Share of Co replaced by Ru as a means to set the volume per atom of CoSi2 (fluorite)

Using the unnamed code with PBEsol, we search for the share of Co replaced by Ru that brings the volume per atom of CoSi2 (fluorite) to 14.851 Å³ within 0.100 Å³. Calculations are available only at 0, 25, 50, 75 and 100 %.

The run at 0 % returns 12.485 Å³. Since the first run used an end setting and fell short, the remaining candidates lie on one side only. The next run, at 25 %, gives 13.069 Å³. The step went the right way but not far enough, so 50 % follows. It gives 13.558 Å³. Continuing beyond the last setting to 75 % gives 14.231 Å³. From a straight line through the last two points, the target lies near 98 %. The run at 100 %, closest to it, yields 14.859 Å³. This meets the target of 14.851 Å³ within tolerance, ending the search after five runs.